Among 12 crystals of space group Pmm2, we look for a density of 6.9 g/cm³, give or take 0.2 g/cm³. The candidates are calculated one after another using r2SCAN+D3(BJ) in the unnamed code.

The table below gives the known mean atomic mass of each candidate.

| candidate | mean atomic mass (u) |
|---|---|
| Hf4Ta3VSi8 | 95.78 |
| ZrHf4Ta3Si8 | 98.29 |
| AlGa2BN4 | 29.16 |
| NbMo3S8 | 53.10 |
| ZnSn3O4 | 60.69 |
| ReMo3S8 | 60.88 |
| WMo3S8 | 60.68 |
| AlB3AsN3 | 22.04 |
| V3ReS8 | 49.63 |
| CdSn3O4 | 66.57 |
| BaSrHfTiO6 | 54.73 |
| NbMo3Se8 | 84.38 |

Earlier results give us a hint for crystals of space group Pmm2. Those whose mean atomic mass is higher mostly have a density that is higher, so we pick candidates with that in mind.

The search begins with V3ReS8, which gives 4.8 g/cm³.

We need to go up, so we try a higher mean atomic mass: CdSn3O4 at 66.57 u, which gives 6.6 g/cm³.

With the result below the target, the next choice is NbMo3Se8, which has a higher mean atomic mass of 84.38 u. Its result is 6.7 g/cm³.

That lies close enough to 6.9 g/cm³, so this is the crystal the search was meant to find.